## Screening crystals of space group Cm that contain phosphorus for a crystal with a given density

Target: a density of 5.087 g/cm³, with a tolerance of 0.200 g/cm³. Candidates: 17 crystals of space group Cm that contain phosphorus. Each is calculated in turn with PET-MAD-S 1.6 in UPET. For each candidate, the mean atomic mass is known in advance:

```
candidate    mean atomic mass (u)
Ga4InP5                      54.9
In4BiSbP2                   106.5
In8SbAs6P                    95.1
Mo2As3P                      74.6
Ga4As3P                      66.8
Ga7AsP6                      53.5
Al5As3P2                     42.2
TaNb5P6                      69.3
In7AsP6                      76.0
In4As3P                      89.4
Al7AsP6                      32.1
AlGa5Sb5P                    84.6
K4AgAuP2                     65.4
Al3In3As5P                   69.2
WMoSbP3                      82.4
Al3Ga3As2P4                  47.0
AlInP2                       50.9
```

Among crystals of space group Cm that contain phosphorus, a higher mean atomic mass has mostly gone with a higher density in earlier results, and this guides which candidate we try. For Al3Ga3As2P4, the first crystal calculated, the density is 3.682 g/cm³. The result is below the target, which points to a crystal with a higher mean atomic mass. For K4AgAuP2, with a mean atomic mass of 65.4 u, the value obtained is 3.901 g/cm³. That's too low, so next is a crystal with a higher mean atomic mass: WMoSbP3, at 82.4 u. It gives 8.312 g/cm³. A linear estimate based on the last two results gives a mean atomic mass of about 70.0 u. The closest remaining candidate, TaNb5P6 with 69.3 u, gives 7.216 g/cm³. That result is too high, so a crystal with a lower mean atomic mass comes next: Ga4As3P, whose mean atomic mass is 66.8 u. It gives 5.010 g/cm³. This is the crystal we were looking for, so the search ends here.